Finding the right biaxial strain in the (001) plane for the strain normal to the plane of HfTiSi2Ge2 (F222)

We looked for the biaxial strain in the (001) plane that brings the strain normal to the plane of HfTiSi2Ge2 (F222) to −0.5 %, with a tolerance of 0.1 %, using PBEsol in the unnamed code. The calculations could be done at -2.4, -1.2, +1.2 and +2.4 % only.

The run at +2.4 % comes out at −1.0 %. So far the value is too low. We know that a crystal that is stretched in a plane usually gets thinner across it, so the next step was +1.2 %, which gave −0.5 %. That is within the tolerance, so the search stops here.